Finding the pressure that gives CaCrO4 (I4_1/amd) a chosen lattice parameter a

At what pressure does the lattice parameter a of CaCrO4 (I4_1/amd) come to 7.07 Å, give or take 0.01 Å? This search answers the question with PBEsol calculations run in VASP. Runs are available at 0, 2.5, 5 and 10 GPa and at no other settings.

A first calculation at 0 GPa returns 7.23 Å. The value obtained so far is too high. Since pressure usually shortens the lattice parameters, the next run uses 2.5 GPa, which gives 7.14 Å. A straight line through the last two runs reaches the target at about 4.4 GPa. The nearest available setting is 5 GPa, which gives 7.07 Å. This is within the tolerance, so the search is complete.